The task is to find the biaxial strain in the (111) plane for which the volume per atom of BP (zinc blende) equals 11.75 Å³, allowing 0.04 Å³. Runs are done with GFN1-xTB in tblite. Only -3.6, -2.4, -1.2 and 0 % can be run, and nothing else is available.

Starting at 0 % gives 11.97 Å³. As the value is too high and stretching a crystal usually gives it more volume, the search moves to −1.2 %. This gives 11.73 Å³. This is close enough to 11.75 Å³, so the search ends here, after two runs. The runs, interpolated, would give exactly 11.75 Å³ at about −1.10 %.